Finding the biaxial strain in the (001) plane that gives GeSnO4 (Cmmm) a chosen band gap

For GeSnO4 (Cmmm), the question is which biaxial strain in the (001) plane gives a band gap of 1.66 eV within 0.02 eV. It is answered with r2SCAN calculations, run in VASP. All structures used here had first been relaxed with PBEsol. The choice is limited to 0, +1, +2 and +3 %, since these are the only settings at which runs can be made.

The search starts at 0 %, with a result of 1.72 eV.

The first run used a setting at one end of the available range, and its result was too high. Only settings on one side of it remain, so the next run uses +1 %, which gives 1.61 eV.

No setting reaches the target of 1.66 eV. The neighbouring settings 0 % and +1 % give results on either side of it, but neither lies within the tolerance. The closer of the two is +1 %, with 1.61 eV. A straight line between the two results crosses the target at about +0.5 %.